### Matching a required elastic constant C33 within crystals that contain gold

Among 10 crystals that contain gold, which one has an elastic constant C33 of 402.60 GPa to within 9.00 GPa? I find out by calculating candidates one by one with MACE-MPA-0+D3(BJ), in MACE. I list the formation energy of each candidate as found in earlier calculations.

```
candidate,structure,formation energy (eV/atom)
NbAu3Te3Se,R3m,-0.1940
Li7Au2N3,R-3m,-0.4184
NaLaAu4O8,I-4,-1.1227
AlGaAu2O4,R-3m,-1.6764
Au2HgSiTe4,I-42m,0.0065
LiAuO,I4/mmm,-1.0795
KLaAu4O8,I-4,-1.1330
CsLaAu4O8,I-4,-1.0852
Rb3AuO2,R-3c,-1.0985
ZrCdAu6S6,R3,-0.2579
```

Earlier results for crystals that contain gold show that those with a higher formation energy mostly have a lower elastic constant C33, and I use this to guide the choice.

A first calculation, for ZrCdAu6S6, gives an elastic constant C33 of 54.60 GPa. The result stays under the target, so the next candidate should have a lower formation energy. For AlGaAu2O4, with −1.6764 eV/atom, I get 401.06 GPa. So AlGaAu2O4 is the answer, with 401.06 GPa, found in two runs.